### Tuning the volume per atom of LaScO3 (Pnma) by biaxial strain in the (001) plane

Sought: the biaxial strain in the (001) plane that gives LaScO3 (Pnma) a volume per atom of 13.40 Å³ ± 0.03 Å³. Method: PET-OMat-S. Program: UPET. Calculations are available only at -2, -1, 0, +1 and +2 %.

Starting at 0 %, the value obtained is 13.57 Å³. The result is too high. The next setting, -2 %, was taken on the side indicated by the fact that stretching a crystal usually gives it more volume. It gave 13.24 Å³. A straight line through the last two results puts the target near -1.0 %. At -1 %, the nearest setting available, the value is 13.40 Å³. This meets the target within the tolerance. No further runs were made.